At what pressure does the change in volume per atom of Ru (hcp) reach −2.096 %, within 0.100 %? Calculations with PBEsol in VASP answer this question. Runs are possible at 4, 8, 12 and 16 GPa and at no other setting.

We begin at 12 GPa. The result is −3.130 %. This is too low. One run does not show which way to go, so a second run follows at 16 GPa. It gives −4.059 %. The last two runs define a straight line. It meets the target at roughly 7.5 GPa, so the next run is at 8 GPa. The value is −2.148 %. With this result the target is met within the tolerance. In total the search took three runs.